Screening crystals that contain nitrogen by band gap

This search looked for a band gap of 0.6 eV, within 0.1 eV, among 9 crystals that contain nitrogen. The band gap was computed candidate by candidate with PBEsol in Quantum ESPRESSO 7.5.

Known values of the mean atomic mass for the candidates were as follows.

<table>
<tr><th>candidate</th><th>structure</th><th>mean atomic mass (u)</th></tr>
<tr><td>ScIn2N3</td><td>Immm</td><td>52.77</td></tr>
<tr><td>Sr3Zr3In2N2</td><td>P-4m2</td><td>79.42</td></tr>
<tr><td>Ta5VN6</td><td>P-6</td><td>86.64</td></tr>
<tr><td>Al2GaInAsN3</td><td>Amm2</td><td>44.43</td></tr>
<tr><td>MgGePb2N4</td><td>C2</td><td>70.92</td></tr>
<tr><td>Ga3In2N5</td><td>R-3m</td><td>50.88</td></tr>
<tr><td>Sc7GaN8</td><td>Pmm2</td><td>31.03</td></tr>
<tr><td>ZrHf5Ga2N2</td><td>Cm</td><td>115.11</td></tr>
<tr><td>Sc2Al2InN5</td><td>R3m</td><td>32.87</td></tr>
</table>

The search drew on earlier results for crystals that contain nitrogen, in which a higher mean atomic mass mostly coincided with a smaller band gap.

For Sc2Al2InN5, the first candidate, the result was 1.2 eV. Since the value exceeded the target, ScIn2N3 was chosen for its higher mean atomic mass of 52.77 u. Its result was 0.9 eV. Linear estimate of the mean atomic mass at the target: about 72.67 u. Nearest remaining candidate: MgGePb2N4 (70.92 u). Result: 0.0 eV. The search ended without a match. Based on the results so far and the rule that guided the search, the wanted crystal was expected to have a mean atomic mass between 52.77 u and 70.92 u, but no untried candidate fell in that range. The closest result was that of ScIn2N3, at 0.9 eV.